We determine, with GFN1-xTB calculations in tblite, the strain along [010] under uniaxial stress that brings the volume per atom of SiSn (Pmma) to 26.876 Å³ within 0.010 Å³. The available settings are limited to -3, -2, -1 and 0 %.

The first run, at -1 %, gives 26.834 Å³. Given that stretching a crystal usually gives it more volume and that the present value is too low, the next run uses 0 %. Its result is 26.903 Å³. Since 26.876 Å³ falls between the results for the neighbouring settings -1 % and 0 %, and neither result is within the tolerance, no setting is accepted. The closest is 0 %, with 26.903 Å³. A straight line through both results meets the target at about -0.4 %.